Determination of the pressure at which Y2GaInO6 (P-6m2) attains a target minimum direct gap

For Y2GaInO6 (P-6m2), the pressure giving a minimum direct gap of 3.14 eV, with a tolerance of 0.03 eV, was searched for. The calculations were carried out at the LDA level using CP2K 2026.2. All structures had been relaxed previously, using PBEsol. Calculations can be performed only at the following settings: 0, 4, 8, 12 and 16 GPa.

The starting point was 0 GPa, for which 2.59 eV was found. A value below the target was obtained in the first run, which used a setting at one end of the range. The search is therefore continued on the one remaining side, with 8 GPa. The result is 2.88 eV. A straight line through the last two runs reaches the target at about 15.2 GPa. The nearest available setting, 16 GPa, was used next and gave 3.12 eV. The tolerance is met, and the search is concluded with three runs in total.